## Searching among germanium-doped crystals for a target substitution energy

Goal: find which of 14 germanium-doped crystals has a substitution energy of 1.90 eV, within 0.10 eV. We calculate the substitution energy one candidate at a time with r2SCAN in VASP.

Earlier calculations give the change in volume per atom for all candidates, collected in this table.

```
candidate,crystal structure,defect,change in volume (%)
ScTaSi2O8,I-4m2,"Ge-doped, cell of 36 atoms",1.4
GaB5As3P3,P3m1,"Ge-doped, cell of 36 atoms",3.4
CaZn2P2,P-3m1,"Ge-doped, cell of 30 atoms",0.7
Ga3SbAs2,P3m1,"Ge-doped, cell of 36 atoms",-1.6
RbMgBO3,P6_3/mmc,"Ge-doped, cell of 36 atoms",5.3
CaMg2Bi2,P-3m1,"Ge-doped, cell of 30 atoms",-1.8
In3As2P,Pmm2,"Ge-doped, cell of 24 atoms",1.0
Ga5InP6,P3m1,"Ge-doped, cell of 36 atoms",0.5
AlGaAg2Te4,I-4,"Ge-doped, cell of 32 atoms",0.9
Li2SiO3,Cmc2_1,"Ge-doped, cell of 36 atoms",1.4
Al3Pt2,P-3m1,"Ge-doped, cell of 30 atoms",0.2
HfC,rock salt,"Ge-doped, cell of 32 atoms",3.3
KGa3,F222,"Ge-doped, cell of 24 atoms",0.1
Hf2SiAs3,P-4m2,"Ge-doped, cell of 24 atoms",-0.3
```

The choice is guided by earlier results for germanium-doped crystals, where a larger change in volume per atom mostly came with a higher substitution energy.

1. We started with Ge-doped Li2SiO3. Its substitution energy comes out at 3.73 eV.
2. Too high, so we chose Ge-doped Ga3SbAs2, with a smaller change in volume per atom of -1.6 %. It gives 0.35 eV.
3. From a straight line through the last two results, we'd want a change in volume per atom near -0.2 %. Ge-doped Hf2SiAs3 comes nearest (-0.3 %) and gives 0.32 eV.
4. The result for Ge-doped Hf2SiAs3 goes against the guide, so there is more at play than change in volume per atom. We keep going. Because the last value is too low, Ge-doped AlGaAg2Te4 is chosen next for its larger change in volume per atom of 0.9 %, yielding 1.92 eV.

This one fits 1.90 eV within the tolerance, so the search ends here after four runs.